**Setting the band gap of GaB5P3N3 (P-6m2) by varying the pressure**

We search for the pressure that sets the band gap of GaB5P3N3 (P-6m2) to 0.877 eV within 0.008 eV. Each run uses GLLB-SC in GPAW. We used structures relaxed previously with rev-vdW-DF2. Calculations are available only at 0, 0.5, 1, 1.5 and 2 GPa.

Our first run uses 0 GPa and returns 0.997 eV. Starting from the end of the range gives a value that exceeds the target. All remaining settings lie on one side. The next choice is 1 GPa, giving 0.931 eV. The last two runs define a straight line. This line meets the target at about 1.82 GPa. We use 2 GPa, the nearest available setting, and obtain 0.860 eV. The values at 1 GPa and 2 GPa lie on either side of the target. A run at 1.5 GPa in between yields 0.899 eV. The search ends without a setting inside the tolerance. The target, 0.877 eV, falls between the results of the neighbours 1.5 GPa and 2 GPa. Of these, 2 GPa is closer, at 0.860 eV. A linear estimate places the target at about 1.78 GPa.